I want the biaxial strain in the (001) plane at which AlGa2As3 (Imm2) has a minimum direct gap of 0.64 eV, to within 0.01 eV. To find it, I run PBEsol calculations in GPAW 26.7.0. For the calculations, I am limited to -0.8, 0, +0.8 and +1.6 %.

Starting at −0.8 %, I get 0.89 eV.

Starting from the extreme setting gave a value that is too high, so I move inward to 0 %. The result is 0.86 eV.

Since the last step helped but did not reach the target, I go further, to +1.6 %. The result is 0.64 eV.

The result lies within the tolerance, and I end the search.